Selecting from crystals with the spinel structure that contain selenium a crystal with a required formation energy

Which of 11 crystals with the spinel structure that contain selenium has a formation energy of -1.558 eV/atom, within 0.040 eV/atom? To find out, the formation energy was calculated for one candidate after another with PET-OMat-S in UPET 0.3.1. Earlier calculations give the volume per atom for every candidate, as shown in the following table.

```
candidate  volume per atom (Å³)
Sc2NiSe4                  23.25
Lu2CdSe4                  28.17
Al2CdSe4                  23.56
MgCr2Se4                  22.25
MgSc2Se4                  25.36
ZnAl2Se4                  21.83
Y2MgSe4                   28.49
ZnFe2Se4                  19.15
Cr2NiSe4                  19.49
In2CdSe4                  27.74
Y2CdSe4                   29.38
```

Previous results indicate that, for crystals with the spinel structure that contain selenium, those with a larger volume per atom tend to have a lower formation energy. I used this to select the candidates.

The first candidate is Sc2NiSe4, and its formation energy comes out as -1.162 eV/atom. The value is above the target, so the next candidate has a larger volume per atom. This is MgSc2Se4 (25.36 Å³), which gives -1.572 eV/atom. Since this is within the tolerance, the search ended here with the crystal that was being looked for, having needed two runs.